The question here is at which strain along [11-20] under uniaxial stress the transverse strain of ZrRuN2 (R-3m) reaches 0.473 %, within 0.090 %. Calculations with PBEsol in VASP 6.6.1 answer it. One thing to be aware of is that the setting cannot be varied freely. Runs are possible at -3, -1.5, +1.5 and +3 % and at no other values.

A first run at +1.5 % gives −0.415 %. The current result is too low, and a crystal that is stretched in one direction usually shrinks across it. Putting those two together, the next setting to try was −1.5 %. It gave 0.449 %. That is within the tolerance, so the search stops here.